We want to find the share of S replaced by As at which TaCu3S4 (P-43m) has a distance to the site's neighbours of 2.3420 Å, to within 0.0050 Å. The calculations are done with r2SCAN in VASP. Keep in mind that calculations are possible at 0, 6.25, 12.5 and 25 % and at no other settings.

We start at 6.25 % and obtain 2.4405 Å. The result lies above the target. Since one run gives no direction, we probe at 12.5 % and get 2.4468 Å. The last step went the wrong way. We turn around and try 0 %, on the other side. It gives 2.3438 Å. The target is reached within the tolerance after three runs, and the search is complete.